# Crystals that contain bismuth with a chosen formation energy

Using SIESTA with LDA, the formation energy is calculated for one of 11 crystals that contain bismuth after another, until one comes within 0.0800 eV/atom of -0.3838 eV/atom. Below is the mean atomic mass of each candidate, known beforehand.

| candidate | structure | mean atomic mass (u) |
|---|---|---|
| HfTiCuBi3 | Pmm2 | 152.81 |
| Y3BiCl12 | Im-3m | 56.32 |
| Sr2CaCu2Bi2O8 | I4/mmm | 59.22 |
| Nb6AlBi | Pm-3 | 99.17 |
| Bi8TeSe3 | P3m1 | 169.70 |
| SnBiSbTe4 | I-4m2 | 137.12 |
| AlGaBiP | Pmm2 | 84.16 |
| InBi2SbTe6 | R3m | 142.01 |
| LiBi | CsCl type | 107.96 |
| ScGe2BiTe5 | R3m | 115.24 |
| NbBiTe3Se | Pmn2_1 | 127.28 |

Earlier results for crystals that contain bismuth show that those with a higher mean atomic mass mostly have a higher formation energy, which helps guide the choice. Starting with Sr2CaCu2Bi2O8, the calculation gives -2.1068 eV/atom. That is below the target. Next comes InBi2SbTe6, with a higher mean atomic mass of 142.01 u, and it gives -0.2089 eV/atom. A linear estimate based on the last two results gives a mean atomic mass of about 134.38 u. Since SnBiSbTe4 is nearest among those left, at 137.12 u, it is calculated next and gives -0.0563 eV/atom. With SnBiSbTe4, the result went the wrong way. The mean atomic mass alone does not decide the outcome, and the search carries on. To bring the value down, a crystal with a lower mean atomic mass is needed. NbBiTe3Se, with a mean atomic mass of 127.28 u, gives -0.2593 eV/atom. Drawing a straight line through the two latest results, the target should lie near a mean atomic mass of 121.25 u. The closest remaining candidate is ScGe2BiTe5 (115.24 u), which yields -0.4220 eV/atom. That matches -0.3838 eV/atom within the tolerance, so this crystal is the one sought, found after five runs.